# Determination of the strain along [010] under uniaxial stress at which Nb4AsP3 (Pmm2) reaches a specified transverse strain

At which strain along [010] under uniaxial stress does the transverse strain of Nb4AsP3 (Pmm2) come to 0.418 %, to within 0.050 %? Calculations with PBEsol in VASP 6.6.1 are used to answer this. Calculations are available only at the following settings: -1.5, -0.75, +0.75 and +1.5 %.

The first run, at +0.75 %, gives −0.250 %. So far the result is too low. It is known that a crystal that is stretched in one direction usually shrinks across it. The search therefore moves to −1.5 %, which yields 0.522 %.

With the target enclosed by the runs at −1.5 % and +0.75 %, the following calculation is made at the intermediate setting −0.75 %, giving 0.258 %. No available setting meets the tolerance. The target of 0.418 % lies between the results for the neighbouring settings −1.5 % and −0.75 %, but neither is close enough. The closer of the two is −1.5 %, with 0.522 %. Linear interpolation between the two results reaches the target at about −1.20 %.